# Tuning the density of WS2 (P2_1/c) by strain along [001] under uniaxial stress

The density of WS2 (P2_1/c) should come to 8.342 g/cm³, within 0.010 g/cm³. The strain along [001] under uniaxial stress that achieves this is sought with PET-OMAD-S in UPET 0.3.1. The available settings are -3, -2, -1 and 0 %, and nothing in between can be run.

A first calculation at 0 % returns 8.211 g/cm³. The value so far is too low. Since stretching a crystal usually lowers its density, the next setting is -2 %. It gives 8.340 g/cm³. Close enough to 8.342 g/cm³. The search stops after two runs.